At which biaxial strain in the (0001) plane does the in-plane stress of MgZnO2 (P3m1) reach −4.23 GPa, within 0.40 GPa? We answer this with PBEsol calculations in VASP 6.6.1. Only the settings -2, -1, +1 and +2 % are available, so the search is limited to these values.

Run one is at +2 %. It gives 3.42 GPa. Because more stretching needs more tensile stress and the current value is too high, the next setting to try is −1 %. This yields −2.08 GPa. From the last two runs, a linear estimate points to −2.2 %. Rounding to the nearest available setting, we run at −2 % and obtain −4.33 GPa. The value lies within the tolerance of the target, so no further runs are needed.